**Finding the biaxial strain in the (0001) plane for a target minimum direct gap in GaBSbP (P3m1)**

The task is to find the biaxial strain in the (0001) plane that gives GaBSbP (P3m1) a minimum direct gap of 1.53 eV. The result may differ from the target by 0.03 eV. Each run uses B3PW91 in PySCF. All structures had already been relaxed with PBEsol. This is a different method from the one used for the values. Runs can be carried out at 0, +1, +2 and +3 % and at no other settings.

The first run is at 0 %. It gives 2.04 eV. With the starting setting at the edge of what is available and its result above the target, the search can only proceed in one direction. It moves to +2 %, where the calculation returns 1.69 eV.

The last two runs define a straight line. That line meets the target at about +2.9 %. The next run is at the nearest available setting, +3 %, and gives 1.52 eV. The result falls inside the tolerance. The search is complete.